Which of 13 crystals of space group R3m has a density of 5.73 g/cm³, within 0.30 g/cm³? The density is calculated for one candidate at a time with revPBE in SIESTA. The table below gives the known mean atomic mass of every candidate.

| candidate | mean atomic mass (u) |
|---|---|
| Ge3Sn3C2 | 75 |
| Ge3Pb3C2 | 108 |
| SnPbTeS | 121 |
| TiTaNb2N4 | 59 |
| Al8As4P3N | 39 |
| ZrTaNb2N4 | 64 |
| ZrSi3O8 | 25 |
| Si3GeO8 | 24 |
| GaInSbAs | 95 |
| Nb2Ge3C5 | 46 |
| Nb2Si3C5 | 33 |
| Hg5Te2Se2S | 145 |
| TiWCN | 64 |

For crystals of space group R3m, previous calculations show a trend: the mean atomic mass and the density mostly rise together. A higher mean atomic mass therefore suggests a higher density. First comes TiWCN, whose density is 10.35 g/cm³. The last value is too high. A lower mean atomic mass points to Si3GeO8, at 24 u, which gives 2.11 g/cm³. Based on a straight line through the last two values, the target lies at a mean atomic mass of approximately 42 u. The closest candidate not yet calculated is Al8As4P3N, at 39 u, and its result is 3.07 g/cm³. This is too low, so a crystal with a higher mean atomic mass is next: TiTaNb2N4, with 59 u. It gives 9.16 g/cm³. A straight line through the last two results puts the target at a mean atomic mass of about 48 u. Of the remaining candidates, Nb2Ge3C5 comes nearest, with 46 u, and it gives 5.66 g/cm³. That settles the search: this crystal is the one wanted.